The task is to find which of 9 crystals with the antifluorite structure has a product of resistivity and mean free path of 10.0 ×10⁻¹⁶ Ω m², within 0.1 ×10⁻¹⁶ Ω m². The product of resistivity and mean free path is calculated for one candidate at a time with PBEsol in the unnamed plane-wave code.

The candidates and their Fermi velocity, known from earlier calculations, are as follows.

```
candidate  mean Fermi velocity (×10⁵ m/s)
In2Rh                                 8.5
In2Ag                                12.6
Mg2Zn                                 9.2
Co2P                                  5.0
In2Cd                                13.1
Ir2N                                  5.6
Rh2P                                  8.9
In2Pd                                11.7
Ir2P                                  9.9
```

Within crystals with the antifluorite structure, earlier results associate a higher Fermi velocity mostly with a larger product of resistivity and mean free path, which guides the choice.

The first calculation, for Rh2P, gives 9.6 ×10⁻¹⁶ Ω m².

As the result lies below the target, Ir2P is chosen next for its higher Fermi velocity of 9.9 ×10⁵ m/s. It yields 9.1 ×10⁻¹⁶ Ω m².

Against the rule of thumb, Ir2P lies further from the target than the previous candidate. The Fermi velocity is therefore not the only factor, and the search goes on. Since the value falls short of the target, the search moves to a higher Fermi velocity and takes In2Ag (12.6 ×10⁵ m/s). Its result is 10.0 ×10⁻¹⁶ Ω m².

This meets the target within the tolerance, and the crystal sought is thus identified.